This section describes a search for the biaxial strain in the (0001) plane that brings the density of Ba2LaTaO6 (R-3) to 7.02 g/cm³, with a tolerance of 0.01 g/cm³. All runs use PBEsol in VASP. Runs are possible at the following settings only: 0, +1, +2 and +3 %.

At 0 %, a value of 7.17 g/cm³ is obtained in the first run.
The value obtained so far is too high. Since stretching a crystal usually lowers its density, the next run is made with +2 %, which gives 7.02 g/cm³.
This is within the tolerance around the target of 7.02 g/cm³, and the search is ended after two runs.